Adjusting the minimum direct gap of MgO (wurtzite) by thickness of a film with (11-20) faces

Calculations with r2SCAN+D4 in the unnamed plane-wave code are carried out at several settings of thickness of a film with (11-20) faces in order to determine where the minimum direct gap of MgO (wurtzite) reaches 3.81 eV, within 0.02 eV. Calculations are available only at the following settings: 5, 6.6, 8.3 and 9.9 Å.

A first calculation is carried out at 8.3 Å. It gives 3.73 eV.
As the value is too low and its dependence on the setting is not yet known, the next run is made at 5 Å, with the result 3.40 eV.
The previous step increased the distance to the target, so the search continues on the other side at 9.9 Å, with the result 3.80 eV.
This result is within the tolerance, and the search ends after three runs.